### Target volume per atom of Ti3VO8 (Cm): scan over share of Ti replaced by Hf

We searched for the share of Ti replaced by Hf that brought the volume per atom of Ti3VO8 (Cm) to 13.50 Å³, within 0.10 Å³, using SevenNet-0 calculations in SevenNet 0.13.0. The available settings were 0, 33.3, 66.7 and 100 %, and no runs were made at other values.

Starting at 0 %, the calculation returned 12.19 Å³. The opening run sat at one end of the range of settings, and its result was too low. That left settings on one side only, and the run at 66.7 % that followed gave 13.52 Å³. At 66.7 %, the value of 13.52 Å³ met the target of 13.50 Å³. In total, two runs were needed. Interpolation between the runs placed the exact value of 13.50 Å³ at about 65.7 %.